Tuning the biaxial strain in its plane to reach a chosen band gap for ZrTiPtS6 (single layer)

Task: find the biaxial strain in its plane that gave ZrTiPtS6 (single layer) a band gap of 1.04 eV, to within 0.01 eV. The calculations were done with WC in FLEUR MaX-R8.1. All crystal structures had been relaxed beforehand with r2SCAN. Only 0, +0.75, +1.5 and +3 % were open to calculation, so the answer had to be chosen from among these values.

A first run was made at 0 %. It gave 0.92 eV. With the first run at the end of the available range and its result too low, every remaining candidate lay on one side. We took +1.5 % next and obtained 0.98 eV. Drawing a straight line through the last two results, we estimated the target at about +3.00 %. We ran at +3 %, the nearest available setting, and obtained 1.04 eV. This was within the tolerance of the target, and the search ended after three runs.